Runs with PET-OMAD-S in UPET determine at which strain along [0001] under uniaxial stress the volume per atom of AlGa2P3 (P3m1) comes to 20.482 Å³, within 0.020 Å³. Results can be obtained for -2, -1, 0, +1 and +2 %, but not for intermediate or other settings.

The run at 0 % comes first and gives 20.229 Å³.

The current value is too low, and stretching a crystal usually gives it more volume. The search therefore moves to +1 %, which yields 20.346 Å³.

A straight line through the last two runs reaches the target at about +2.2 %. The nearest available setting, +2 %, gives 20.468 Å³.

With the target of 20.482 Å³ met within tolerance, no further run is needed. The search took three runs.